We want to find, among 15 crystals of space group Pm that contain germanium, one whose longitudinal speed of sound is 4.40 km/s to within 0.07 km/s. Each candidate is calculated in turn with MACE-MPA-0 in MACE. The candidates and their known mean atomic mass are these:

\begin{tabular}{lr}
\hline
candidate & mean atomic mass (u) \\
\hline
PtRu3Si3Ge & 81.9 \\
Co3PtSi3Ge & 66.1 \\
BaZrAl4SiGe3 & 58.2 \\
Ni2Pd2SiGe3 & 72.0 \\
NiPd3Si2Ge2 & 72.4 \\
NiPdIr2Ge4 & 105.0 \\
Si4Ge3Sn2Pb2C5 & 65.1 \\
Ni2PdPtSiGe3 & 83.1 \\
PdPt3SiGe3 & 117.2 \\
BaZrAl4Si3Ge & 49.3 \\
Ni2Pt2Si3Ge & 83.1 \\
CoPt5Si2Ge & 129.2 \\
Zr2Si3GeN8 & 32.2 \\
Pd5Pt3Ge8 & 106.1 \\
CoNi2IrGe4 & 82.4 \\
\hline
\end{tabular}

Earlier results help here. Among crystals of space group Pm that contain germanium, those whose mean atomic mass is higher mostly have a longitudinal speed of sound that is lower, and this guides the choice.

The search opens with PtRu3Si3Ge, whose longitudinal speed of sound is 5.81 km/s. The result is too high. Following the rule of thumb, we pick CoPt5Si2Ge, which has a higher mean atomic mass of 129.2 u, and obtain 4.09 km/s. A straight line through the last two results puts the target at a mean atomic mass of about 120.7 u. Of the remaining candidates, PdPt3SiGe3 comes nearest with 117.2 u, and it gives 4.17 km/s. Joining the two most recent results by a straight line, the target should lie at a mean atomic mass of roughly 82.7 u. We therefore try CoNi2IrGe4 (82.4 u) and obtain 4.76 km/s. Following a straight line through the previous two results leads to a mean atomic mass of about 103.6 u, so the next candidate is NiPdIr2Ge4, at 105.0 u. It gives 4.45 km/s. This is the crystal we wanted, and the search ended after five runs.